Let's find, for NbW3SeS7 (Pm), the biaxial strain in the (001) plane at which the in-plane stress is 2.74 GPa, allowing 0.60 GPa either way. The calculations are done with PBE+D3(BJ) in VASP. Our options for the calculation are -2, -1, +1 and +2 %. Any answer has to be one of these.

First we try -2 %, which gives -5.90 GPa. We are too low at this point. The physics helps here: more stretching needs more tensile stress. So we move to +1 %, and that gives 2.67 GPa. That is within the tolerance, so we stop.